**Search for a wanted band gap among crystals that contain aluminium**

This memo describes a search among 10 crystals that contain aluminium for a crystal whose band gap is 1.0 eV, within 0.2 eV. Each candidate is calculated in turn with r2SCAN in the unnamed code.

The table below lists the mean nearest-neighbour distance of every candidate, taken from earlier calculations.

| candidate | mean nearest-neighbour distance (Å) |
|---|---|
| Al2Ga3In2BP8 (Pm) | 2.297 |
| VAl2 (I4/mmm) | 2.631 |
| AlCuPt2 (P4/mmm) | 2.643 |
| LaScAlGaO6 (R3) | 1.985 |
| Sc2AlCo (P4/mmm) | 2.792 |
| AlBN2 (R3m) | 1.642 |
| AlGaS3 (R-3) | 2.376 |
| MgAl (Pmma) | 2.936 |
| AlBiO3 (I4/mcm) | 2.013 |
| Al4SbP3 (Cm) | 2.402 |

The selection is guided by a trend seen in earlier results for crystals that contain aluminium: a larger mean nearest-neighbour distance mostly comes with a smaller band gap. The search begins with AlGaS3. Its band gap is 2.0 eV. The result is above the target. We therefore move to a crystal with a larger mean nearest-neighbour distance, namely VAl2 (2.631 Å), which gives 0.0 eV. A straight line through the last two results puts the target at a mean nearest-neighbour distance of about 2.503 Å. Of the candidates left, Al4SbP3 comes nearest, at 2.402 Å, and it gives 1.0 eV. The result lies within the tolerance, which makes this the crystal the search set out to find.